## Finding the strain along [010] under uniaxial stress that gives CdP2 (Pna2_1) a chosen volume per atom

At which strain along [010] under uniaxial stress does the volume per atom of CdP2 (Pna2_1) reach 23.30 Å³, within 0.01 Å³? Calculations with r2SCAN in the unnamed code answer the question. Calculations are available only at -1.5, -1, -0.5 and 0 %.

The first run, at 0 %, gives 23.39 Å³.

So far the value is too high. It is known that stretching a crystal usually gives it more volume, and this points to −1 % as the next setting. The calculation there gives 23.31 Å³. The run at −1 % gives 23.31 Å³, which meets the target of 23.30 Å³. This ends the search after two runs.